The aim is to find the biaxial strain in the (0001) plane for which ZrHfS4 (P-3m1) has a band gap of 0.481 eV, to within 0.009 eV. Calculations with LDA, carried out in FLEUR, serve this purpose. The crystal structures used in these calculations had previously been relaxed with PBE+D3(BJ). The set of permitted settings comprises -1.6, -0.8, 0, +0.8 and +1.6 % and nothing beyond these.

A first calculation is carried out at 0 % and returns 0.576 eV. The result lies above the target. Since one run alone does not show which way to go, a further calculation follows at +0.8 %. It yields 0.617 eV. A straight line through the last two runs reaches the target at about -1.85 %. The nearest available setting is -1.6 %, which gives 0.476 eV. The run at -1.6 %, giving 0.476 eV, satisfies the target of 0.481 eV after three runs.